A worked example: screening crystals of space group Pm-3m by elastic constant C44

Among 11 crystals of space group Pm-3m, we look for one whose elastic constant C44 comes to 153 GPa, allowing 6 GPa either way. We calculate the elastic constant C44 with PET-OMAD-S in UPET, one crystal at a time.

The table below lists the formation energy of each candidate, known from earlier calculations.

```json
[
  {"candidate": "GaCu3N", "formation energy (eV/atom)": 0.245},
  {"candidate": "SrCa3S", "formation energy (eV/atom)": -0.740},
  {"candidate": "HfTi3CN3", "formation energy (eV/atom)": -1.725},
  {"candidate": "Lu3ZrP4", "formation energy (eV/atom)": -1.403},
  {"candidate": "ScAl3N4", "formation energy (eV/atom)": -1.418},
  {"candidate": "Sc3PbC", "formation energy (eV/atom)": -0.758},
  {"candidate": "ScTi3N4", "formation energy (eV/atom)": -1.985},
  {"candidate": "Ti3InGe", "formation energy (eV/atom)": 0.114},
  {"candidate": "YGa3N4", "formation energy (eV/atom)": -0.381},
  {"candidate": "Ti3InC", "formation energy (eV/atom)": -0.630},
  {"candidate": "Zn3GaN", "formation energy (eV/atom)": 0.332}
]
```

Among crystals of space group Pm-3m, a higher formation energy mostly goes together with a lower elastic constant C44, as earlier results show. This gives us a useful hint for choosing the next candidate. The first candidate is Lu3ZrP4. Its elastic constant C44 comes out as 27 GPa. Too low. So the next pick has a lower formation energy. ScTi3N4, with -1.985 eV/atom, gives 154 GPa. Because this result is within the tolerance, this crystal is the one we were looking for.